We ask at which biaxial strain in the (001) plane the density of SiC (zinc blende) reaches 3.100 g/cm³, within 0.008 g/cm³. Tersoff calculations in LAMMPS 22 Jul 2025 answer this. Calculations are available only at 0, +1.5, +3 and +4.5 %.

Run one uses 0 % and gives 3.215 g/cm³. So far the value is too high. The next setting is +1.5 %, chosen because stretching a crystal usually lowers its density. It gives 3.156 g/cm³. The last two runs suggest, by a straight line, about +2.9 %. The closest setting we can use is +3 %. It yields 3.099 g/cm³. The tolerance is met, and the search ends here.